I look for the strain along [111] under uniaxial stress that gives BaZrO3 (cubic perovskite) a density of 6.17 g/cm³, within 0.01 g/cm³. Method: PBEsol, run in VASP 6.6.1. I have no settings other than -2.4, -1.2, 0, +1.2 and +2.4 % to work with.

Starting point 0 %. Result: 6.24 g/cm³.

The value so far is too high. Since stretching a crystal usually lowers its density, I moved to +1.2 %, which gave 6.21 g/cm³.

From a straight line through the last two runs: about +2.8 %. Next run at +2.4 %, the closest I can use. Result: 6.17 g/cm³.

This result is within the tolerance, so no further runs are needed.